This section describes a search among 13 crystals of space group Imm2 that contain arsenic for a Young's modulus of 66.5 GPa, with a tolerance of 2.0 GPa. Calculations are performed with PET-OMAD-S+D3(BJ) in UPET, one candidate at a time.

For each candidate, the mean nearest-neighbour distance obtained in earlier calculations is shown below.

| candidate | mean nearest-neighbour distance (Å) |
|---|---|
| Al2In5SbAs6 | 2.57 |
| Al3In2As5 | 2.47 |
| AlGaInAs3 | 2.47 |
| GaIn2AsN2 | 2.09 |
| AlIn2SbAs2 | 2.57 |
| Al5As2P3 | 2.36 |
| In3AsP2 | 2.53 |
| GaIn2Sb2As | 2.58 |
| Al3SbAsP | 2.44 |
| In5As2P3 | 2.54 |
| Ga5As2P3 | 2.35 |
| In3SbAsP | 2.61 |
| Ga2In3AsP4 | 2.43 |

For crystals of space group Imm2 that contain arsenic, it is known from earlier results that a larger mean nearest-neighbour distance is mostly accompanied by a lower Young's modulus. This trend is used to select the next candidate.

For GaIn2Sb2As, the first candidate, the calculated Young's modulus is 57.5 GPa. The last result falls short of the target. A candidate with a smaller mean nearest-neighbour distance is therefore calculated: In5As2P3 (2.54 Å), which yields 74.9 GPa. This result is above the target, so a crystal with a larger mean nearest-neighbour distance is taken next: Al2In5SbAs6, whose mean nearest-neighbour distance is 2.57 Å. It gives 66.5 GPa. This is within the tolerance around the target of 66.5 GPa, so this crystal is the one sought. The search is ended after three runs.